We are given 9 crystals with the spinel structure and wish to find one whose effective electron mass lies within 0.02 mₑ of 0.61 mₑ. The effective electron mass is computed for a single candidate at a time, with PBE in VASP. For each candidate the band gap has been calculated before, and the values are listed in the table.

```
candidate	band gap (eV)
CaSc2S4	1.96
Cr2CdSe4	0.38
CdRh2O4	0.77
In2CdS4	1.03
K2WO4	4.77
MgRh2O4	1.08
Na2WO4	4.92
Rb2WO4	4.39
ZnAl2O4	3.84
```

For crystals with the spinel structure, earlier results indicate that the effective electron mass is mostly larger where the band gap is larger. We let this steer the search.

The first candidate is Rb2WO4, whose effective electron mass comes out at 0.65 mₑ.

Since the value is too high, we choose CaSc2S4, with a smaller band gap of 1.96 eV, and obtain 0.65 mₑ.

To bring the value down, we move to MgRh2O4, whose band gap of 1.08 eV is smaller. Its result is 0.61 mₑ.

This is the crystal that meets the target of 0.61 mₑ, and we stop after three runs.